To determine which of 14 crystals that contain gallium has an effective electron mass of 0.075 mₑ (tolerance 0.010 mₑ), successive r2SCAN calculations were performed in VASP 6.6.1, one candidate at a time.

Values of band gap for each candidate, taken from earlier calculations, are listed below.

| candidate | band gap (eV) |
|---|---|
| Al2GaIn2N5 (I-4m2) | 1.369 |
| GaIn4P5 (Imm2) | 1.150 |
| Al2GaIn3N6 (P3m1) | 0.581 |
| ZnAlGaSe4 (I-4) | 2.532 |
| Al2Ga3InN6 (R3) | 2.452 |
| AlGa2InSb4 (P-42m) | 0.450 |
| AlGa2In3As6 (P1) | 0.650 |
| Ga2BN3 (R3) | 3.014 |
| ZnGa4As4S (R3m) | 1.020 |
| Ga3In2B3N8 (Pm) | 0.739 |
| Sc3Al4GaN8 (Cm) | 3.628 |
| ScGaIn2N4 (Pm) | 1.330 |
| Y2GaN3 (I4/mmm) | 1.157 |
| AlGaSbP (Cm) | 0.594 |

For crystals that contain gallium, previous calculations indicate that those with a larger band gap mostly also have a larger effective electron mass, and the next candidate was chosen on this basis.

The search started with ScGaIn2N4, yielding 0.187 mₑ.

The result lies above the target. The next candidate, AlGa2InSb4, has a smaller band gap (0.450 eV) and gave 0.038 mₑ.

A linear estimate based on the two latest results puts the target near a band gap of 0.669 eV. The nearest remaining candidate is AlGa2In3As6, with 0.650 eV, which yielded 0.044 mₑ.

To raise the value, a candidate with a larger band gap was selected. ZnGa4As4S, with 1.020 eV, gave 0.072 mₑ.

As the value lies within the tolerance, this is the crystal sought, found after four runs.